## Screening crystals that contain zinc for a target minimum direct gap

Question: which of 8 crystals that contain zinc has a minimum direct gap of 3.45 eV, within 0.05 eV? The minimum direct gap is calculated for one candidate at a time with PBE+D3 in CP2K 2026.2. Before these calculations, each structure was relaxed with r2SCAN.

The mean atomic mass is already known for each candidate:

```
candidate   structure  mean atomic mass (u)
MgZnAl4O8          Cm                    23
SrZn2N2         P-3m1                    49
Zn3SeS2            R3                    57
Zn2Ge2AsP3         C2                    55
Zn4Te3Se        I-42m                    90
MgZnO2           R-3m                    30
Mg3Zn2CdO6       P31m                    34
Mg2ZnCdO4          Pm                    36
```

The choice of candidate relies on earlier results for crystals that contain zinc, in which a higher mean atomic mass mostly came with a smaller minimum direct gap.

Run 1: Mg2ZnCdO4. Result 1.20 eV. Since the value is below the target, MgZnO2 follows, with its lower mean atomic mass of 30 u. It gives 2.26 eV. A linear estimate through the last two points gives a mean atomic mass of about 23 u. Candidate MgZnAl4O8 (23 u) is nearest and gives 3.45 eV. That matches the target within tolerance. The search ends with this crystal.